**Ge (P6_3/mmc): finding the pressure that gives the wanted lattice parameter a**

At what pressure does the lattice parameter a of Ge (P6_3/mmc) reach 3.943 Å, within 0.004 Å? We answer this with PBEsol calculations in VASP 6.6.1. Only a fixed set of settings can be run: 0, 1.5, 3 and 4.5 GPa.

At 4.5 GPa, the first run gives 3.919 Å. With the value too low, we look to what we know: pressure usually shortens the lattice parameters. This points to 3 GPa, which gives 3.942 Å. The run at 3 GPa gives 3.942 Å, which meets the target. The search took two runs.